**Finding the pressure that gives FeNi2Ir (Pmm2) a chosen lattice parameter b**

For FeNi2Ir (Pmm2), the lattice parameter b depends on pressure. Which value gives 3.61 Å, within 0.01 Å? CHGNet 0.3.0 calculations in the chgnet package decide. The choice of settings is fixed. Calculations can be done at 0, 3, 6 and 12 GPa, and at no other values.

First try: 0 GPa. This gives 3.63 Å. We know that pressure usually shortens the lattice parameters. The current value is too high. This points to 6 GPa as the next setting. The result is 3.59 Å.

Next comes a linear estimate. The last two runs point to about 3.0 GPa. At 3 GPa, the closest setting, the result is 3.61 Å. The result matches 3.61 Å within the tolerance. We stop here.